A volume per atom of 16.153 Å³, within 0.400 Å³, is sought among 13 crystals that contain molybdenum. Candidates are calculated one after another with PET-OMat-S in UPET.

The mean atomic mass of each candidate is already known. It is listed below.

\begin{tabular}{lrr}
\hline
candidate & structure & mean atomic mass (u) \\
\hline
Mo3Ge5Sn2 & I-4m2 & 89 \\
TiMo3 & P4/mmm & 84 \\
Zr2MoN3 & P-3m1 & 53 \\
NbMoO4 & P2\_1/c & 42 \\
Fe2Ni2Mo & C2/m & 65 \\
TiAl3Ni3Mo & R3m & 50 \\
MoPbO3 & cubic perovskite & 70 \\
Ta3MoSi4 & Pm & 94 \\
HfTiMo2O8 & Pmmm & 46 \\
InMo4Se8 & F-43m & 87 \\
VCo4Mo & C2/m & 64 \\
Re3MoO12 & P4/mmm & 53 \\
NbWMoC3 & P-6m2 & 68 \\
\hline
\end{tabular}

Earlier results for crystals that contain molybdenum suggest a rule. A higher mean atomic mass mostly comes with a larger volume per atom. Candidates were chosen with this in mind.

The first calculation, for TiMo3, gives 15.719 Å³. The result is below the target. So the next candidate has a higher mean atomic mass: Mo3Ge5Sn2, at 89 u. It gives 24.288 Å³. By a linear estimate, the target lies at a mean atomic mass of about 84 u. The nearest candidate left is InMo4Se8 (87 u). It gives 21.756 Å³. Of the values computed in three runs, the one for TiMo3 (15.719 Å³) came closest. By those results and the search rule, the wanted crystal should have a mean atomic mass between 84 u and 87 u. No untried candidate falls there, so the search ends without a result.